Biaxial strain in the (0001) plane as a control parameter for the volume per atom of ScAl3O6 (R3)

This section determines which biaxial strain in the (0001) plane brings the volume per atom of ScAl3O6 (R3) to 9.18 Å³ within 0.01 Å³, using PBEsol in VASP 6.6.1. Calculations are available only at -1.5, -1, -0.5 and 0 %.

A first calculation at 0 % yields 9.24 Å³. So far the value is too high. It is known that stretching a crystal usually gives it more volume. The next run accordingly used -0.5 % and obtained 9.18 Å³. This satisfies the tolerance around the target 9.18 Å³, and the search concludes after two runs.